Setting the band gap of BaCaTi2O6 (Pmm2) by strain along [010] under uniaxial stress

The band gap of BaCaTi2O6 (Pmm2) depends on the strain along [010] under uniaxial stress. Target: 3.005 eV, tolerance 0.007 eV. Each run is an HSE03 calculation in VASP 6.6.1. Before these calculations, the structures were relaxed with r2SCAN. The run grid is fixed at 0, +1.5, +3 and +4.5 %. Points between these settings cannot be run.

The first run is at 0 %. It gives 3.136 eV. Too high on the first run, which used an end setting. The remaining settings all lie on one side. Next: +1.5 %. Result: 3.086 eV. A straight line through the last two runs reaches the target at about +3.9 %. The nearest available setting is +4.5 %. It gives 3.005 eV. This is within the tolerance. The search ends after three runs.